Biaxial strain in the (0001) plane needed for a given mean nearest-neighbour distance in HfMo5CN5 (P3m1)

Goal: find the biaxial strain in the (0001) plane at which the mean nearest-neighbour distance of HfMo5CN5 (P3m1) reaches 2.1705 Å, within 0.0010 Å. Calculations with PBE in VASP 6.6.1. The grid of settings is fixed at -2.25, -1.5, -0.75 and 0 %, so every run has to use one of these.

First run at -0.75 % gives 2.1837 Å.

As stretching a crystal usually moves its atoms apart, a value that is too high calls for a step toward -2.25 %. That run gives 2.1704 Å.

This result is close enough to 2.1705 Å, and the search ends.

Interpolated setting for exactly 2.1705 Å: about -2.239 %.